For Ti2Te3 (P-31c), the strain along [0001] under uniaxial stress is sought at which the uniaxial stress amounts to −0.580 GPa, with a tolerance of 0.100 GPa. Calculations with r2SCAN in VASP 6.6.1 serve to find it. The settings open to calculation are restricted to -1.6, -0.8, +0.8 and +1.6 %.

The search is begun at +1.6 %, where 1.102 GPa is obtained.
The value obtained so far is too high. Since more stretching needs more tensile stress, the next run is made at +0.8 %, which gives 0.566 GPa.
A linear estimate from the last two runs places the target at about −0.91 %. The run is therefore made at −0.8 %, the nearest available setting, and yields −0.588 GPa.
The deviation from the target of −0.580 GPa is within the tolerance, so the search stops here, after three runs in all.